At which strain along [1-100] under uniaxial stress does the volume per atom of Ge5SnN8 (R-3m) reach 10.744 Å³, within 0.010 Å³? I answer this with PET-OMat-S calculations in UPET 0.3.1. Calculations can be run at -1, 0, +1 and +2 %, but not at values in between or beyond these.

At 0 %, the first calculation yields 10.814 Å³. So far the result has been too high. Stretching a crystal usually gives it more volume, which is why I chose -1 % for the next run. The result was 10.748 Å³. With that, the target is met and no further runs are needed.